**Finding the share of Ni replaced by Pd that gives FeCo2Ni5 (Pm) the wanted lattice parameter a**

The aim here is to find the share of Ni replaced by Pd at which FeCo2Ni5 (Pm) has a lattice parameter a of 5.3778 Å, within 0.0100 Å. The calculations use MACE-MPA-0 in MACE 0.3.16. We only have calculations at 0, 40, 60, 80 and 100 %, so those are the settings to choose from.

A first calculation at 100 % comes out at 5.5511 Å.

An extreme setting was tried first. The value there is too high. Only one direction is left open. Setting 60 % is run next. It yields 5.3475 Å.

Since the target falls between the values at 60 % and 100 %, we try 80 %, which lies between the two, and get 5.3783 Å.

That is within the tolerance, so the search stops here.